## HfNbCN (R3m): finding the biaxial strain in the (0001) plane that gives a chosen mean nearest-neighbour distance

For HfNbCN (R3m), the aim is a mean nearest-neighbour distance of 2.2473 Å within 0.0030 Å. The biaxial strain in the (0001) plane is varied, and each setting is calculated with PET-MAD-S 1.6 in UPET. We were able to run the calculations at 0, +1.5, +3 and +4.5 %, and at no other settings.

A first calculation at 0 % gives a value of 2.2416 Å.

Because stretching a crystal usually moves its atoms apart, a result that is too low tells us which side of the range to try next. We therefore choose +1.5 % and obtain 2.2552 Å. Between 0 % and +1.5 % the result passes the target of 2.2473 Å, but neither of these neighbouring settings lands within the tolerance. The best available result is 2.2416 Å, from 0 %. Linear interpolation places the target at roughly +0.6 %.